The target is a density of 2.199 g/cm³ (within 0.020 g/cm³) for AlB7N8 (P-6m2). Calculations with PET-OMat-S+D3(BJ) in UPET 0.3.1 locate the required pressure. The accessible settings are limited to 0, 1.5, 3 and 6 GPa.

At 6 GPa, the initial calculation yields 2.546 g/cm³. At this stage the result is too high. It is known that pressure raises the density. The search therefore moves to 1.5 GPa, which yields 2.326 g/cm³. Next comes 0 GPa, the setting closest to the linear estimate of about −1.1 GPa. It gives 2.185 g/cm³. This value is within the tolerance, and the search stops here after three runs.